Matching a wanted lattice thermal conductivity at 300 K across crystals of space group P3m1

Which of 10 crystals of space group P3m1 has a lattice thermal conductivity at 300 K of 17.6 W/(m K), within 2.0 W/(m K)? We calculate the lattice thermal conductivity at 300 K for one candidate at a time, with PBEsol in VASP.

For each candidate, earlier calculations provide the transverse speed of sound. We list these values below.

| candidate | transverse speed of sound (km/s) |
|---|---|
| Al3As2P | 3.553 |
| MgZn2S3 | 2.791 |
| MgBeCdS3 | 2.438 |
| ZnCd2Te3 | 1.677 |
| Al3AsP2 | 3.921 |
| AlBPN | 6.178 |
| Al2AsP | 3.653 |
| Zn2TeS | 2.288 |
| LaYO3 | 2.528 |
| Zn2BeS3 | 3.285 |

We draw on earlier results for crystals of space group P3m1. In these, a higher transverse speed of sound mostly means a higher lattice thermal conductivity at 300 K. That steers the choice.

The first candidate is Zn2TeS. Its lattice thermal conductivity at 300 K comes out as 9.3 W/(m K). The value falls short. We choose MgBeCdS3, whose transverse speed of sound of 2.438 km/s is higher. The calculation yields 6.1 W/(m K). The result for MgBeCdS3 moves away from the target. This goes against the rule of thumb. So the transverse speed of sound is not all that counts. The search goes on. We need a higher value, so we move to a higher transverse speed of sound. MgZn2S3 has 2.791 km/s and gives 16.6 W/(m K). This crystal meets the target. No further calculation is needed.